A band gap of 2.279 eV is wanted, within 0.100 eV. The candidates are 8 crystals of space group C222 that contain oxygen. Each is calculated in turn, with WC in Quantum ESPRESSO 7.5. Before these calculations, the structures had been relaxed with PBEsol.

The mean atomic mass is already known for each candidate. It is listed below.

<table>
<tr><th>candidate</th><th>mean atomic mass (u)</th></tr>
<tr><td>ZrSi2O6</td><td>27</td></tr>
<tr><td>Zr2HfTiO8</td><td>45</td></tr>
<tr><td>GeSn3O8</td><td>46</td></tr>
<tr><td>ZrHfTi2O8</td><td>41</td></tr>
<tr><td>ZrSi4GeO12</td><td>26</td></tr>
<tr><td>HfSi2O6</td><td>37</td></tr>
<tr><td>ZrTi3O8</td><td>30</td></tr>
<tr><td>Ge3SnO8</td><td>39</td></tr>
</table>

Earlier results are available for crystals of space group C222 that contain oxygen. They show that those with a higher mean atomic mass mostly have a smaller band gap, and the candidates are chosen accordingly. The first candidate is Ge3SnO8. Its band gap comes out as 1.669 eV. The value is too low. The next candidate, ZrTi3O8, has a lower mean atomic mass (30 u). For it, 2.268 eV is obtained. With ZrTi3O8, the target is reached: 2.268 eV. The search is complete after two runs.